## Search over biaxial strain in the (100) plane for a wanted density of SrZrNi4P4 (C2/m)

Calculations with PET-OMat-S in UPET were used to find the biaxial strain in the (100) plane at which SrZrNi4P4 (C2/m) has a density of 6.388 g/cm³, within 0.005 g/cm³. No runs can be made at settings other than -1.5, -1, -0.5 and 0 %.

At 0 %, the first run gave 6.314 g/cm³.

So far the value is too low. The next setting, -1 %, was picked on the side indicated by the fact that stretching a crystal usually lowers its density, and it gave 6.385 g/cm³. The target of 6.388 g/cm³ is met within the tolerance, so no further runs were needed.